Among 13 crystals that contain lithium, an effective electron mass of 0.39 mₑ, within 0.02 mₑ, is sought. Each candidate is calculated in turn with PBEsol in the unnamed code. Values of the band gap, taken from earlier calculations, are listed for all candidates.

| candidate | structure | band gap (eV) |
|---|---|---|
| Li6SiSn2F18 | P3 | 5.545 |
| Li2SnF6 | P321 | 5.397 |
| LiScRhSb | F-43m | 0.949 |
| Li2SiF6 | P321 | 8.310 |
| Na3LiC2O6 | P-6m2 | 3.115 |
| Li3AlGa2O6 | Cm | 1.169 |
| Li2PbF6 | P321 | 3.411 |
| Li2GeF6 | P321 | 6.339 |
| Li6Si2SnF18 | P3 | 5.987 |
| LiYRhSb | F-43m | 0.837 |
| Li9Sb2As | Immm | 0.761 |
| NaLiCO3 | P6_3/mmc | 3.064 |
| NaLi3C2O6 | P-3m1 | 3.344 |

Among crystals that contain lithium, those with a larger band gap have mostly had a larger effective electron mass in earlier results, and the search uses this.

1. The search starts with NaLiCO3, which gives 0.74 mₑ.
2. Too high. Next is a crystal with a smaller band gap: Li9Sb2As, at 0.761 eV. It gives 0.38 mₑ.

This meets the target within the tolerance, so the search ends here with this crystal.